Runs with PET-OMat-S+D3(BJ) in UPET 0.3.1 are to find the pressure at which the density of B2PN (P-6m2) is 2.26 g/cm³, within 0.01 g/cm³. The settings are limited to 0, 1, 2 and 4 GPa.

The first setting, 0 GPa, gives 2.14 g/cm³.

The value is too low. Since pressure raises the density, the next setting is 1 GPa, which gives 2.21 g/cm³.

A straight line through the last two results points to about 1.7 GPa. 2 GPa is the nearest setting and gives 2.25 g/cm³.

2 GPa meets the target: 2.25 g/cm³, against 2.26 g/cm³, after three runs.